# Search among crystals of space group P2_13 for a crystal with a given mean nearest-neighbour distance

Aim: a crystal among 11 crystals of space group P2_13 with a mean nearest-neighbour distance of 2.89 Å, within 0.01 Å. Method: PBEsol in GPAW 26.7.0, one candidate at a time.

For every candidate I already have the mean atomic mass:

| candidate | mean atomic mass (u) |
|---|---|
| RhSbS | 86 |
| IrSbS | 115 |
| CoSbS | 71 |
| BaPtGe | 135 |
| BaPtBi | 180 |
| MgPt | 110 |
| K3BiO3 | 53 |
| BeAu | 103 |
| CrSi | 40 |
| RhGe | 88 |
| AlFe | 41 |

Earlier results for crystals of space group P2_13 show that those with a higher mean atomic mass mostly have a larger mean nearest-neighbour distance. I use this to guide the choice of the next candidate.

The first candidate is AlFe, which gives 2.37 Å. Since the result falls short of the target, I choose BaPtBi, with a higher mean atomic mass of 180 u. It yields 2.89 Å. With this crystal the target is met, and I end the search after two runs.